**Tuning the effective hole mass of Ba2Al4AsP3 (P2_1) by strain along [100] under uniaxial stress**

At what strain along [100] under uniaxial stress does the effective hole mass of Ba2Al4AsP3 (P2_1) equal 0.79 mₑ to within 0.01 mₑ? This is determined by PBE calculations in GPAW. The set of permitted settings is restricted to -1.5, -1, -0.5 and 0 %.

The search begins at 0 %, where the value obtained is 0.63 mₑ. An extreme setting was used first and gave a value below the target. The search is thus confined to the settings on the opposite side, of which -0.5 % is taken next. It yields 0.68 mₑ. From the last two runs a linear estimate gives about -1.60 %, so the next run is at -1.5 %, the nearest setting to it. It returns 0.79 mₑ. The result lies within the tolerance, so the search ends here.